**Finding the shear strain between [11-20] and [0001] at which Co4Si3Ge (R3) reaches a set mean nearest-neighbour distance**

The task is to find the shear strain between [11-20] and [0001] at which Co4Si3Ge (R3) has a mean nearest-neighbour distance of 2.317 Å, within 0.001 Å. The runs use PBE in VASP 6.6.1. The setting must be one of 0, +1.12, +2.25 and +3.38 %, as no other runs are possible.

Starting at 0 %, the result is 2.332 Å. At the outermost setting the value was already too high. The remaining settings therefore all lie on one side, and +1.12 % comes next, giving 2.329 Å. The last step went the right way but not far enough, so the next run is at +2.25 %, further on. It gives 2.324 Å. By a linear estimate from the last two runs, the target lies near +3.8 %. The closest setting available, +3.38 %, gives 2.318 Å. The run at +3.38 % gives 2.318 Å and so meets the target. The search needed four runs.

For reference, here are all the runs in the sequence in which they were made.

```
strain (%)  mean nearest-neighbour distance (Å)
0                                         2.332
1.12                                      2.329
2.25                                      2.324
3.38                                      2.318
```